The question is which of 9 crystals that contain scandium reaches a bulk modulus of 53 GPa, within 4 GPa. Each candidate is calculated in turn, with PBE in the unnamed code. Known values of volume per atom from earlier calculations are given in the table for each candidate.

```
candidate            volume per atom (Å³)
Y3ScCu4 (Im-3m)                      20.2
Sc6Al2CN (Fm-3m)                     17.7
Sc3Ga2N5 (Immm)                      10.8
ScB3O6 (C2)                          11.9
ScAlO3 (R3c)                         10.0
ScIn2N3 (Cmc2_1)                     15.5
Sc5PN4 (R-3m)                        12.7
ScAlAg2O4 (P-3m1)                    12.7
NaSc2CuTe4 (P4/mmm)                  25.9
```

The choice uses a trend seen before in crystals that contain scandium. Crystals of this kind with a larger volume per atom mostly have a lower bulk modulus. The first candidate, ScAlO3, gives 179 GPa. Above the target. Next candidate: Y3ScCu4, with a larger volume per atom of 20.2 Å³. Result: 74 GPa. Too high. So the next candidate has a larger volume per atom. This is NaSc2CuTe4, at 25.9 Å³. Result: 52 GPa. It matches 53 GPa within the tolerance. The search ends with this crystal.